At what pressure does the volume per atom of ZrNbV2Si4 (Pmm2) come to 14.160 Å³, within 0.050 Å³? I answered this with PBEsol calculations in VASP 6.6.1. It should be said that runs could only be carried out at 0, 4, 8 and 12 GPa, and no intermediate settings were considered.

The first run, at 0 GPa, gives 14.838 Å³. It is known that pressure lowers the volume per atom. As the result up to this point was too high, this pointed towards 8 GPa, which gave 14.157 Å³. As this falls within the tolerance, no further runs were needed.